Target: a minimum optical phonon frequency of 33.59 cm⁻¹, within 0.70 cm⁻¹, for Al5Cu (P-3m1). Setting varied: strain along [0001] under uniaxial stress. Method: PBEsol in the unnamed plane-wave code. The accessible settings are limited to -4.5, -3, -1.5 and 0 %.

At 0 %, the first run yields 19.29 cm⁻¹.

An extreme setting was tried first and returned a value below the target. The search continues on the one side left, with -1.5 %, which gives 24.18 cm⁻¹.

A straight line through the last two runs reaches the target at about -4.4 %. The nearest available setting, -4.5 %, gives 33.54 cm⁻¹.

This is within the tolerance, so the search ends.

The runs, in the order performed, are as follows.

```
strain (%)  min. optical phonon at Γ (cm⁻¹)
0                                     19.29
-1.5                                  24.18
-4.5                                  33.54
```